The band gap of MgMn2Se3 (Cmcm) as a function of biaxial strain in the (001) plane

This exercise finds the biaxial strain in the (001) plane giving MgMn2Se3 (Cmcm) a band gap of 0.53 eV, within 0.02 eV. All runs are PBE calculations in GPAW 26.7.0. The choice of settings is limited to -1.5, 0, +1.5 and +3 %.

We start at +1.5 % and obtain 0.65 eV. Too high, but a single point does not tell the direction. The second run, at 0 %, gives 0.53 eV. This meets the target of 0.53 eV within the tolerance, and the search stops.